We look among 14 crystals that contain aluminium for one with a volume per atom of 16.08 Å³, within 0.50 Å³. The volume per atom is calculated with PBE in VASP, one candidate after another.

Before the search begins, the mean atomic mass is known for all candidates. The values are listed below.

```
candidate    structure  mean atomic mass (u)
HfAlN2F          P-6m2                    50
Al3GaSb3P         Amm2                    68
TiAl         CsCl type                    37
ScMn4Al8        I4/mmm                    37
AlNiPdBi        Pmn2_1                   100
TiAlRu            I4mm                    59
Al12CuIr3         Pmm2                    60
CaLuAl4Ge4        P2/m                    61
Al5Ni             C2/m                    32
AlGaIn4Sb6        P3m1                   107
MgAlInS4          Imma                    42
Al3InB2As6          Cm                    56
RbHf2AlS4O2       Cmmm                    63
Lu2AlCo2          Fdd2                    99
```

To guide the choice, we rely on earlier results for crystals that contain aluminium: in these, a higher mean atomic mass is mostly found together with a larger volume per atom.

Starting with TiAlRu, we obtain a volume per atom of 14.88 Å³.

This is too low, so the next candidate should have a higher mean atomic mass. We take RbHf2AlS4O2, with a mean atomic mass of 63 u, and obtain 20.91 Å³.

This is too high, so the next candidate should have a lower mean atomic mass. We take Al12CuIr3, with a mean atomic mass of 60 u, and obtain 15.59 Å³.

This is close enough to the target of 16.08 Å³, so this is the crystal we set out to find.